The target was an effective electron mass of 0.255 mₑ, with a tolerance of 0.030 mₑ, and the candidates were 9 crystals that contain phosphorus. Each run used r2SCAN+D3(BJ) in VASP and covered a single candidate.

The table below lists the band gap of each candidate, taken from earlier calculations.

\begin{tabular}{lr}
\hline
candidate & band gap (eV) \\
\hline
Ag6AsPS6 (R3) & 1.283 \\
GaB7P8 (Pmm2) & 0.323 \\
Al4B4PN7 (Pmm2) & 1.837 \\
Mg3P2 (P-3m1) & 1.595 \\
AlInP2 (P-4m2) & 1.888 \\
P2Te2S (R-3m) & 0.465 \\
Sr2AuP (Heusler) & 0.815 \\
PI3 (R-3) & 2.151 \\
PBr2 (P-1) & 2.240 \\
\hline
\end{tabular}

Among crystals that contain phosphorus, earlier results showed that the effective electron mass was mostly larger where the band gap was larger. The search followed this trend.

We began with PI3 and obtained 0.789 mₑ. The last value exceeded the target, so Ag6AsPS6, with its smaller band gap of 1.283 eV, was calculated next, giving 0.473 mₑ. Treating the last two results as lying on a straight line suggested a band gap of about 0.684 eV, so Sr2AuP, with 0.815 eV, was calculated next, yielding 0.164 mₑ. The search was closed after three runs. Based on what had been computed and on the rule that steered the choice of candidates, a band gap between 0.815 eV and 1.283 eV was expected for the wanted crystal. No untried candidate fell between those bounds. The result nearest to the goal was 0.164 mₑ, obtained for Sr2AuP.